Using HSE06@PBE in GPAW 26.7.0, I look for the biaxial strain in the (0001) plane at which KSrCO3F (P-6m2) reaches a minimum direct gap of 6.090 eV, within 0.005 eV. Structures had been relaxed with PBEsol prior to these runs. The settings I can compute are limited to -3, -2, -1 and 0 %.

At 0 %, the result is 5.998 eV. My first run used the setting at one end of the range, and its result came out too low. That leaves only settings on one side, so I ran -1 % next, which gives 6.035 eV. Since the last step helped but did not suffice, I go further, to -3 %, and obtain 6.092 eV. This meets the target within the tolerance, which ends the search after three runs. Between the runs, an interpolation puts the exact value of 6.090 eV at about -2.93 %.